Using the unnamed code with PBE, we go through 16 crystals that contain copper, one at a time, to find a formation energy of −1.255 eV/atom within 0.050 eV/atom.

Here are the candidates together with their known mean atomic mass.

```json
[
  {"candidate": "InCuO2", "structure": "R3m", "mean atomic mass (u)": 52.6},
  {"candidate": "Ni2CuSn", "structure": "Amm2", "mean atomic mass (u)": 74.9},
  {"candidate": "Al3Cu2", "structure": "P-3m1", "mean atomic mass (u)": 41.6},
  {"candidate": "Al4CuAg", "structure": "Cmme", "mean atomic mass (u)": 46.6},
  {"candidate": "InNiCu2", "structure": "F-43m", "mean atomic mass (u)": 75.2},
  {"candidate": "Zr2CuPt", "structure": "P4/mmm", "mean atomic mass (u)": 110.3},
  {"candidate": "Ni3Cu3Sn2", "structure": "R-3m", "mean atomic mass (u)": 75.5},
  {"candidate": "Mg2CuGeO4", "structure": "R3m", "mean atomic mass (u)": 31.1},
  {"candidate": "CoNiCuGe2", "structure": "Pm", "mean atomic mass (u)": 65.3},
  {"candidate": "InNiCuAg", "structure": "P4/mmm", "mean atomic mass (u)": 86.2},
  {"candidate": "Al8Cu2AgAu", "structure": "C222", "mean atomic mass (u)": 54.0},
  {"candidate": "Y3ScCu4", "structure": "Im-3m", "mean atomic mass (u)": 70.7},
  {"candidate": "Cu3SeS2", "structure": "P3m1", "mean atomic mass (u)": 55.6},
  {"candidate": "Cu2TeSe", "structure": "P-6m2", "mean atomic mass (u)": 83.4},
  {"candidate": "CoCu5Sn2", "structure": "Pmm2", "mean atomic mass (u)": 76.8},
  {"candidate": "Cu2ZnSnS4", "structure": "I-4", "mean atomic mass (u)": 54.9}
]
```

Earlier results give us a hint for crystals that contain copper. Those whose mean atomic mass is higher mostly have a formation energy that is higher, so we pick candidates with that in mind.

The search begins with InNiCuAg, which gives 0.039 eV/atom.

With the result above the target, the next choice is Mg2CuGeO4, which has a lower mean atomic mass of 31.1 u. Its result is −1.540 eV/atom.

A straight line through the last two results puts the target at a mean atomic mass of about 41.0 u. Of the crystals left, Al3Cu2 comes nearest, at 41.6 u, and gives −0.168 eV/atom.

This search ends without a hit. The guiding rule, together with the three runs made, suggests a mean atomic mass somewhere from 31.1 u to 41.6 u, yet every candidate left to try sits outside that range. The nearest value came from Mg2CuGeO4, at −1.540 eV/atom.